We want a density of 7.21 g/cm³ for YFe3 (R-3m), within 0.02 g/cm³. The setting to change is the biaxial strain in the (0001) plane. All runs are PBE calculations in VASP 6.6.1. We can only run the calculation at -1.6, -0.8, 0, +0.8 and +1.6 %. No other settings are available.

We begin with +0.8 % and obtain 6.97 g/cm³. From physics we know that stretching a crystal usually lowers its density. The current value is too low, so we move to -0.8 %. The result is 7.12 g/cm³. Fit a straight line to the last two points. It predicts the target at about -1.76 %. So we try -1.6 %, which gives 7.20 g/cm³. This is close enough to 7.21 g/cm³. The search ends after three runs.